We search 16 crystals of space group F-43m that contain oxygen for an elastic constant C12 of 142.6 GPa, within 2.0 GPa, running rigid-ion Morse in LAMMPS for one candidate at a time. From earlier calculations, the mean nearest-neighbour distance of each candidate is already known:

| candidate | mean nearest-neighbour distance (Å) |
|---|---|
| SiGeO4 | 1.6274 |
| ZnCr4CoO8 | 1.9781 |
| MgSc4ZnO8 | 2.0569 |
| BaSrZrGeO6 | 2.1210 |
| TiNi4SiO8 | 1.8105 |
| GeSnO4 | 1.7513 |
| Mg4ZrSnO8 | 2.0014 |
| ZrSiO4 | 1.6780 |
| MgZnAl4O8 | 1.9146 |
| TiSiO4 | 1.6393 |
| TiGeO4 | 1.7289 |
| SnSiO4 | 1.6621 |
| BaSrTiSnO6 | 2.1570 |
| Zn4SiSnO8 | 1.8412 |
| CaCr4CoO8 | 2.0284 |
| Mg4SiSnO8 | 1.8504 |

Earlier results for crystals of space group F-43m that contain oxygen point to a trend. A larger mean nearest-neighbour distance mostly comes with a higher elastic constant C12, so we pick candidates accordingly. For SnSiO4, the first crystal calculated, the elastic constant C12 is 89.6 GPa. The result is below the target, which points to a crystal with a larger mean nearest-neighbour distance. For Mg4ZrSnO8, with a mean nearest-neighbour distance of 2.0014 Å, the value obtained is 143.7 GPa. This is the crystal we were looking for, so the search ends here.